Which of 15 crystals that contain aluminium has a minimum direct gap of 3.517 eV, within 0.100 eV? The minimum direct gap is calculated for one candidate at a time with r2SCAN in VASP 6.6.1. Previous calculations supply the mean nearest-neighbour distance for all candidates. They are listed below.

```
candidate          mean nearest-neighbour distance (Å)
TaNbAl2O8 (Cm)                                    1.86
NbAlPb2O6 (Fm-3m)                                 2.10
ScAlGa2N4 (Pm)                                    1.93
InAlN2 (P-6m2)                                    2.05
Al2GaInP4 (Cm)                                    2.38
AlGaIn2Sb4 (Cm)                                   2.71
AlB3P2N2 (P3m1)                                   1.74
Al2InSbP2 (Imm2)                                  2.45
KZr2AlO6 (Pmmm)                                   2.02
Al2GaN3 (P3m1)                                    1.90
AlH3 (R-3c)                                       1.71
MgAl2C2 (P-3m1)                                   2.10
Al2Ga2SbAs3 (Pm)                                  2.48
ScAl2GaN4 (P3m1)                                  1.93
Al2BP3 (Imm2)                                     2.12
```

Among crystals that contain aluminium, a larger mean nearest-neighbour distance has in earlier results mostly gone together with a smaller minimum direct gap. The search draws on this tendency.

Starting with Al2Ga2SbAs3, we obtain 1.019 eV. The next candidate, Al2GaN3, has a smaller mean nearest-neighbour distance of 1.90 Å, since the last result was too low. It gives 3.534 eV. This value is close enough to the target of 3.517 eV. The search among the crystals ends here.